## Searching crystals of space group Imma for a wanted maximum zone-centre phonon frequency without LO shift

The goal is to find, among 13 crystals of space group Imma, one with a maximum zone-centre phonon frequency without LO shift of 746.67 cm⁻¹ to within 20.00 cm⁻¹. We compute the maximum zone-centre phonon frequency without LO shift candidate by candidate, using PET-OMAD-S in UPET 0.3.1. The table below lists the mean nearest-neighbour distance of each candidate, known from earlier calculations.

| candidate | mean nearest-neighbour distance (Å) |
|---|---|
| HfSnSe4 | 2.67 |
| Hf4SiC | 2.33 |
| TiSnSe4 | 2.58 |
| TiTaC | 2.12 |
| Zr4SiC | 2.35 |
| HfSnS4 | 2.54 |
| TiVRe | 2.65 |
| ZrTaW | 2.82 |
| MgCuAg | 2.67 |
| ZrVRe | 2.74 |
| WMoO6 | 1.82 |
| ZrSnS4 | 2.55 |
| MgPtPb | 2.76 |

Going by earlier results for crystals of space group Imma, those whose mean nearest-neighbour distance is larger mostly have a maximum zone-centre phonon frequency without LO shift that is lower. That steers the next pick.

The first candidate is ZrSnS4, and it gives 328.09 cm⁻¹. This undershoots. The search turns to TiTaC, whose mean nearest-neighbour distance is smaller at 2.12 Å. The result is 739.52 cm⁻¹. So the search is over, since this crystal is the one being looked for.